This section searches 16 crystals that contain chlorine for one with an elastic constant C11 of 68 GPa, within 2 GPa, calculating one candidate at a time with MACE-MPA-0 in MACE 0.3.16.

Known values of mean nearest-neighbour distance, from earlier calculations, are collected in the table below for all candidates.

| candidate | structure | mean nearest-neighbour distance (Å) |
|---|---|---|
| BaMgAsCl | P4/nmm | 2.696 |
| Y2PCl3 | P4/mmm | 2.709 |
| BaICl | half-Heusler | 3.429 |
| K3PCl6 | Fm-3m | 2.753 |
| Li6MgCl8 | Fm-3m | 2.555 |
| Sn8Sb4BrCl3 | R-3m | 3.098 |
| Ag2ICl | R-3m | 2.915 |
| KSr2AsCl2 | P-6m2 | 3.134 |
| Cs2SnPbCl6 | P4/mmm | 3.067 |
| NaSr2ClO6 | Fm-3m | 1.956 |
| Li6NCl3 | P-3m1 | 2.271 |
| Cs2Sr2Br3Cl3 | P-4m2 | 3.154 |
| LiCrAsCl | P3m1 | 2.512 |
| K3I2Cl | P-3m1 | 3.412 |
| Cu2BiCl | R3m | 2.404 |
| CsSnI2Cl | P4/mmm | 3.221 |

Since earlier results for crystals that contain chlorine show a lower elastic constant C11 mostly where the mean nearest-neighbour distance is larger, the candidates are chosen with this in mind.

The search begins with Ag2ICl, which gives 47 GPa. Too low. Moving to a smaller mean nearest-neighbour distance, the next choice is LiCrAsCl (2.512 Å), which yields 68 GPa. The target of 68 GPa is met within the tolerance by this crystal, and no further candidates are needed.